# Searching crystals that contain indium for a wanted Young's modulus

The task here is to pick out, from 12 crystals that contain indium, one with a Young's modulus of 18 GPa to within 3 GPa. The Young's modulus is calculated one crystal after another, using PET-OMat-S in UPET. We already have the mean nearest-neighbour distance for all candidates from earlier calculations:

\begin{tabular}{lrr}
\hline
candidate & structure & mean nearest-neighbour distance (Å) \\
\hline
Ga2InSbP2 & Imm2 & 2.4738 \\
AlGa2InSb4 & P3m1 & 2.7207 \\
AlInTe3 & P6\_3/mmc & 2.8200 \\
Al3Ga2InTe6 & Cm & 2.8853 \\
Al3In5Sb6As2 & Pm & 2.6802 \\
AlGaIn2Sb3As & Cm & 2.6396 \\
Sc6AlInN8 & P2/m & 2.2138 \\
Li4InH4 & I4/m & 1.9808 \\
InCuO2 & R-3m & 1.9355 \\
AlInAuAs3 & Cm & 2.5250 \\
Al2In2CoAu & R-3m & 2.5511 \\
Li4ZnIn2Co & R3m & 2.6851 \\
\hline
\end{tabular}

For crystals that contain indium, previous results show the Young's modulus is mostly lower where the mean nearest-neighbour distance is larger. We use this to pick the next candidate.

First candidate: Al2In2CoAu. Its Young's modulus comes out at 84 GPa. The result is above the target, so the next candidate should have a larger mean nearest-neighbour distance. AlInTe3 has 2.8200 Å and comes out at 18 GPa. So this crystal is the one, and no further candidates need checking.